**Which of the crystals of space group I-4 meets a set volume per atom**

Using SevenNet with SevenNet-l3i5, we calculate the volume per atom of 10 crystals of space group I-4 one at a time, until one reaches 21.67 Å³ within 0.50 Å³. The candidates and their known mean atomic masses are as follows.

| candidate | mean atomic mass (u) |
|---|---|
| SiO2 | 20.03 |
| ZrHf2TiS8 | 62.71 |
| ZrHf2TiSe8 | 93.99 |
| KIn2AgSe4 | 86.56 |
| ZnSO4 | 26.91 |
| Fe2NiB | 45.30 |
| GeCO4 | 24.77 |
| ZrHf2TiO8 | 52.01 |
| Zr2HfTiO8 | 44.73 |
| Al2Ga5InP8 | 47.82 |

Earlier results for crystals of space group I-4 show that those with a higher mean atomic mass mostly have a larger volume per atom. This guides the choice of candidates.

For ZrHf2TiSe8, the first candidate, the result is 23.87 Å³. The value lies above the target. Next is KIn2AgSe4, whose mean atomic mass of 86.56 u is lower, and it gives 32.58 Å³. The result of KIn2AgSe4 moved away from the target, against the rule of thumb, so mean atomic mass is not all that counts. The search continues. With the result too high, we turn to Al2Ga5InP8, which has a lower mean atomic mass (47.82 u). Result: 21.48 Å³. The search is therefore over: this crystal meets 21.67 Å³.